The task is to find the biaxial strain in the (001) plane that brings the mean nearest-neighbour distance of TiVFe2 (P4/mmm) to 2.5308 Å, within 0.0020 Å. Calculations with MACE-MPA-0 in MACE 0.3.16 answer it. At present the workflow accepts just the settings -1, 0, +1 and +2 %.

The first result is 2.5069 Å, at 0 %.

The result so far is too low. Since stretching a crystal usually moves its atoms apart, the search moves to +2 %, which gives 2.5299 Å. This lies within the tolerance, and the search closes after two runs.